This section looks for the pressure that brings the density of Li3Sb (Fm-3m) to 3.87 g/cm³ within 0.05 g/cm³. Each run is a PBEsol calculation in Quantum ESPRESSO 7.5. The settings we are able to run are 0, 3, 6 and 9 GPa, and no others.

At 6 GPa, our first calculation gives 3.97 g/cm³. It helps to remember that pressure raises the density. Our value is too high, so 0 GPa is the next setting on the right side, and it gives 3.46 g/cm³.

With the target between the results at 0 GPa and 6 GPa, the next setting is 3 GPa, which gives 3.74 g/cm³. Between 3 GPa and 6 GPa there is no further setting to try, and neither of them lands within the tolerance of the target. Of the two, 6 GPa comes closest with 3.97 g/cm³. If we draw a straight line between the results, 3.87 g/cm³ is reached at about 4.7 GPa.